The question is which of 10 crystals that contain oxygen has a net spin moment per atom of 0.103 μB. A tolerance of 0.020 μB is allowed. Each candidate is calculated one at a time with PBE+D3(BJ) in GPAW. Earlier calculations give the mean nearest-neighbour distance of each candidate. The table lists these values.

```
candidate  structure  mean nearest-neighbour distance (Å)
CdNiO4          Amm2                                 1.96
VO2        CdI2 type                                 1.94
FeCoO4          P2/m                                 1.88
NbVO4          P-6m2                                 2.02
TiAlO3          P3m1                                 1.86
VBiSe2O2       P-6m2                                 2.50
VInSe2O2       P-6m2                                 2.42
V2WMoO10         P-4                                 1.73
CoO2       CdI2 type                                 1.88
MnCo2O6         C2/m                                 1.88
```

We limit the rule to crystals that contain oxygen. For these, earlier results show that a larger mean nearest-neighbour distance mostly means a smaller net spin moment per atom. The next candidate is chosen accordingly. VO2 is calculated first. Its net spin moment per atom is 0.333 μB. Too high. The next candidate needs a larger mean nearest-neighbour distance. We take VInSe2O2, at 2.42 Å. The result is 0.091 μB. That is the crystal we wanted. The search took two runs.